Which biaxial strain in the (11-20) plane brings the density of ZnS (P6_3mc) to 3.997 g/cm³, within 0.006 g/cm³? Calculations with MACE-MPA-0, done in MACE 0.3.16, settle this. Runs are possible only at -0.8, 0, +0.8 and +1.6 %.

Start at +0.8 %. The run gives 3.963 g/cm³. The value is too low. We know that stretching a crystal usually lowers its density. So we move to 0 %. The result is 4.001 g/cm³. The result is close enough to the target. No further run is needed. Interpolation between the runs puts exactly 3.997 g/cm³ at about +0.084 %.